Finding the pressure at which SiO2 (P3_221) reaches a target lattice parameter a

At which pressure does the lattice parameter a of SiO2 (P3_221) come to 4.680 Å, within 0.030 Å? This was determined from PBE calculations in VASP. Only the settings 0, 5, 10 and 20 GPa are accessible in the present set of runs.

We started at 0 GPa, which gives 5.029 Å. At this stage the result was too high. It is known that pressure usually shortens the lattice parameters, so 5 GPa was chosen next, giving 4.813 Å. The linear estimate from the last two runs is about 8.1 GPa. Choosing the nearest setting, 10 GPa, gives 4.671 Å. This lies within the tolerance, and the search for 4.680 Å ended after three runs.